The task in this exercise is to find the biaxial strain in the (001) plane that brings the in-plane stress of Mn2CoNi (P2/m) to 3.385 GPa, to within 0.800 GPa, using SevenNet-0 as implemented in SevenNet 0.13.0. Calculations are available only at the following settings: -2.4, -1.2, +1.2 and +2.4 %.

A first calculation at −2.4 % returns −10.050 GPa. Recall that more stretching needs more tensile stress. The value so far being too low, the next run takes −1.2 %, and the result is −4.146 GPa. Drawing a straight line through the last two points gives an estimate of about +0.3 %. We run the nearest setting, +1.2 %, and get 3.069 GPa. Here the result meets the target within the tolerance, and the search is complete after three runs.